Adjusting the biaxial strain in the (100) plane to set the minimum direct gap of SiO2 (rutile)

The search concerned SiO2 (rutile): at which biaxial strain in the (100) plane would its minimum direct gap be 6.028 eV, within 0.050 eV? It was carried out with r2SCAN in Quantum ESPRESSO 7.5. Relaxation of the crystal structures had been carried out earlier, with PBEsol. Only the settings -2, -1, 0, +1 and +2 % were open to calculation.

The search began at +2 %, where the value came out at 5.599 eV. A value that was too low came from the first run, which had used the outermost setting. This left settings on a single side, and the run with +1 % that came next gave 5.828 eV. The last two runs, joined by a straight line, pointed to about +0.1 %. The next run was therefore made at 0 %, the nearest setting available, and gave 6.058 eV. With this value inside the tolerance, the search was complete after three runs.

The entries in the table below follow the sequence in which the calculations were performed.

\begin{tabular}{lr}
\hline
strain (\%) & minimum direct gap (eV) \\
\hline
2 & 5.599 \\
1 & 5.828 \\
0 & 6.058 \\
\hline
\end{tabular}